The task is to find, among 11 crystals of space group Fm-3m, a crystal whose minimum direct gap is 4.24 eV within 0.20 eV. Calculations with PBE0@PBE in GPAW 26.7.0 treat one candidate after another. The geometries come from an earlier relaxation with PBEsol.

The candidates and their known mean atomic masses are as follows.

```json
[
  {"candidate": "Cs2PtBr6", "mean atomic mass (u)": 104.5},
  {"candidate": "Cs3AlF6", "mean atomic mass (u)": 54.0},
  {"candidate": "K2SeBr6", "mean atomic mass (u)": 70.7},
  {"candidate": "Cs2ZrI6", "mean atomic mass (u)": 124.3},
  {"candidate": "Ba2AlSbO6", "mean atomic mass (u)": 51.9},
  {"candidate": "K2TaNbO6", "mean atomic mass (u)": 44.8},
  {"candidate": "MgAg6Cl8", "mean atomic mass (u)": 63.7},
  {"candidate": "Na2TaNbO6", "mean atomic mass (u)": 41.6},
  {"candidate": "Cs2NaAlCl6", "mean atomic mass (u)": 52.8},
  {"candidate": "NaAsF6", "mean atomic mass (u)": 26.5},
  {"candidate": "Ca2OsH6", "mean atomic mass (u)": 30.7}
]
```

For crystals of space group Fm-3m, previous calculations show a trend: as the mean atomic mass rises, the minimum direct gap mostly falls. A higher mean atomic mass therefore suggests a smaller minimum direct gap.

For MgAg6Cl8, calculated first, the result is 3.41 eV.

The last value is too low. A lower mean atomic mass points to Ba2AlSbO6, at 51.9 u, which gives 4.01 eV.

Based on a straight line through the last two values, the target lies at a mean atomic mass of approximately 47.4 u. The closest candidate not yet calculated is K2TaNbO6, at 44.8 u, and its result is 4.34 eV.

With a value this close to the target of 4.24 eV, this crystal is the answer, found after three runs.